**Finding the biaxial strain in the (0001) plane at which Co4SiGe3 (R3) reaches a target volume per atom**

Which biaxial strain in the (0001) plane gives Co4SiGe3 (R3) a volume per atom of 12.196 Å³? We accept results within 0.030 Å³. The calculations use CP2K 2026.2 with PBE. The available settings are 0, +1, +2 and +3 %. Runs at any other setting are not possible.

At +2 %, the first run gives 12.510 Å³. So far the result is too high. Because stretching a crystal usually gives it more volume, the next setting is 0 %. It gives 12.175 Å³. It is within the tolerance. So two runs were enough to reach the target.